Which of 14 crystals of space group P3m1 has a Debye temperature of 355 K, within 10 K? Candidates were calculated one after another with r2SCAN in the unnamed code.

As a starting point, the following table gives the mean nearest-neighbour distance of each candidate from earlier calculations.

```json
[
  {"candidate": "SiGe7", "mean nearest-neighbour distance (Å)": 2.429},
  {"candidate": "GaInN2", "mean nearest-neighbour distance (Å)": 1.994},
  {"candidate": "Ta2VMoC2", "mean nearest-neighbour distance (Å)": 2.123},
  {"candidate": "Cu2AgRh", "mean nearest-neighbour distance (Å)": 2.576},
  {"candidate": "ZrNbN", "mean nearest-neighbour distance (Å)": 2.224},
  {"candidate": "GeC", "mean nearest-neighbour distance (Å)": 1.976},
  {"candidate": "Ta2VWC2", "mean nearest-neighbour distance (Å)": 2.124},
  {"candidate": "Al6Sb3As2P", "mean nearest-neighbour distance (Å)": 2.512},
  {"candidate": "Zn5HgTe5S", "mean nearest-neighbour distance (Å)": 2.591},
  {"candidate": "Mg2ZnCdO4", "mean nearest-neighbour distance (Å)": 1.989},
  {"candidate": "CdHgTeSe", "mean nearest-neighbour distance (Å)": 2.720},
  {"candidate": "Zn3TeS2", "mean nearest-neighbour distance (Å)": 2.378},
  {"candidate": "AlCuAg", "mean nearest-neighbour distance (Å)": 2.610},
  {"candidate": "AlGa3In2Sb6", "mean nearest-neighbour distance (Å)": 2.687}
]
```

The choice of the next candidate was based on earlier results for crystals of space group P3m1, in which a larger mean nearest-neighbour distance mostly accompanies a lower Debye temperature.

With SiGe7 as the first candidate, the Debye temperature is 397 K.

Being too high, the value calls for a larger mean nearest-neighbour distance. For Al6Sb3As2P, with 2.512 Å, the result is 354 K.

The target is reached for Al6Sb3As2P, at 354 K, after two runs in total.